The task is to find which of 11 crystals of four elements has a bulk modulus of 58 GPa, within 1 GPa. Single-candidate runs with GFN1-xTB in tblite 0.8.0 are used. The mean nearest-neighbour distance of each candidate, known from earlier calculations, is listed below.

\begin{tabular}{lr}
\hline
candidate & mean nearest-neighbour distance (Å) \\
\hline
Al3BAs2P2 (P3m1) & 2.26 \\
Ga2InBAs4 (P3m1) & 2.33 \\
Zr3HfSe7S (C2) & 2.59 \\
AlGa4SbAs4 (I-4m2) & 2.49 \\
Ga2In2AsN3 (Pm) & 2.10 \\
Al4Ga4As3P5 (Cm) & 2.40 \\
Al4SbAsP2 (Pmm2) & 2.40 \\
In5AsP3N (P1) & 2.45 \\
AlGa5As4P2 (P1) & 2.43 \\
AlGaIn2P4 (P3m1) & 2.47 \\
Al3Ga4InAs8 (R3m) & 2.44 \\
\hline
\end{tabular}

Trend for crystals of four elements from earlier results: larger mean nearest-neighbour distance, mostly lower bulk modulus. The search follows this trend.

In5AsP3N is taken first. Result: 63 GPa. The result is too high. AlGa4SbAs4, with a larger mean nearest-neighbour distance of 2.49 Å, follows and gives 58 GPa. This meets the target within the tolerance, and the search among the crystals ends here.